**Dependence of the uniaxial stress of AlB5N6 (P3m1) on strain along [1-100] under uniaxial stress**

Calculations with GFN1-xTB in tblite 0.8.0 are used to locate the strain along [1-100] under uniaxial stress at which the uniaxial stress of AlB5N6 (P3m1) equals -6.0 GPa to within 1.0 GPa. Runs are available only at -2, -1, +1 and +2 %.

The first run, at +2 %, gives 11.8 GPa.

Because more stretching needs more tensile stress, a value that is too high calls for a move toward -1 %. That run gives -6.3 GPa.

The value falls inside the tolerance, and the search ends here.